The ionisation energy of Ge (P4_32_12) as a function of thickness of a hydrogen-capped film with (001) faces

This section reports on a search for the thickness of a hydrogen-capped film with (001) faces at which Ge (P4_32_12) attains an ionisation energy of 5.770 eV, with a tolerance of 0.030 eV. All runs use PBE in VASP 6.6.1. Calculations can be carried out only at the following settings: 3.6, 5.3, 7.1 and 8.9 Å.

The initial run was made at 5.3 Å and produced 5.213 eV. As the value is too low and the direction of the dependence is not yet known, a second run followed at 3.6 Å, with the result 5.757 eV. The search is therefore complete: 3.6 Å gives 5.757 eV, which meets the target.